### How to pick, from crystals that contain tantalum, a crystal with a given longitudinal speed of sound

The task is to pick out, from 10 crystals that contain tantalum, one that has a longitudinal speed of sound of 5.73 km/s within 0.07 km/s. We calculate the longitudinal speed of sound for a single candidate at a time with PET-OMat-S, run in UPET. For each candidate the mean atomic mass is known in advance, as the following table shows.

| candidate | structure | mean atomic mass (u) |
|---|---|---|
| Ta2SiN | P4/mmm | 101.00 |
| TaAl3 | I4/mmm | 65.47 |
| Ta3Nb3PN5 | C2 | 76.88 |
| TaRu3Si2 | P4/mmm | 90.05 |
| HfTaO4 | P-42_1m | 70.57 |
| TaNb3As2P2 | Pmm2 | 83.93 |
| Ta2NbMoP4 | P3m1 | 84.33 |
| LiTaO3 | cubic perovskite | 47.18 |
| Ta2AlIr | Pmmm | 145.28 |
| Ta3VSi4 | Pmmm | 88.27 |

Earlier results for crystals that contain tantalum show that those with a higher mean atomic mass mostly have a lower longitudinal speed of sound, and we can use this to guide our choice.

To get started, we calculate LiTaO3 and obtain 7.28 km/s. This is too high, so we next try a crystal with a higher mean atomic mass: Ta2SiN, whose mean atomic mass is 101.00 u. It gives 5.32 km/s. A linear estimate from the last two results gives a mean atomic mass of about 89.74 u. The closest remaining candidate is TaRu3Si2, at 90.05 u. The result is 5.77 km/s. That is close enough to 5.73 km/s, which makes this crystal the one we wanted. We needed three runs to find it.